# Films with (010) faces: looking for a chosen net spin moment per atom

Here the task is to find, among 12 films with (010) faces, a crystal whose net spin moment per atom is 0.506 μB, with a tolerance of 0.050 μB. Each candidate is calculated separately with r2SCAN, running VASP 6.6.1. These values rest on structures that had already been relaxed, using PBE rather than the present method.

The table below lists the density of states near the Fermi level of every candidate, taken from earlier calculations.

```
candidate      crystal structure                    film  DOS within 0.2 eV of the Fermi level (states/eV per atom)
CoNiCuSn(010)             P2_1/m                   4.3 Å                                                        0.7
CoNiCu(010)                 Imm2                   3.6 Å                                                        0.7
ZrVW2Si4(010)                  –  10 Å, V at the surface                                                        0.5
CoNi3Pd2(010)               Amm2                   3.7 Å                                                        1.0
MoGeO4(010)                 Cmmm                   6.7 Å                                                        0.3
Na2CuO2(010)                Immm                   9.1 Å                                                        0.1
TiVO4(010)                  Cmmm                   9.9 Å                                                        0.3
Cr2AsP(010)                    –   7 Å, P at the surface                                                        0.4
ZrTiCrN3(010)               Imm2                   6.6 Å                                                        0.3
CoAuSe4(010)              P2_1/c                  12.0 Å                                                        0.4
NbMnP(010)                  Pnma                   5.4 Å                                                        0.7
Cr2SbAs(010)                   –  7 Å, Sb at the surface                                                        0.5
```

For films with (010) faces, I know from earlier results that the net spin moment per atom mostly rises with the density of states near the Fermi level. Where I need a larger net spin moment per atom, I pick a candidate whose density of states near the Fermi level is higher.

I start with NbMnP(010), whose net spin moment per atom comes out at 0.986 μB. Too high, then. I move to ZrVW2Si4(010), whose density of states near the Fermi level is lower at 0.5 states/eV per atom, and get 0.529 μB. This is close enough to the target of 0.506 μB, so I stop here with this crystal after two runs.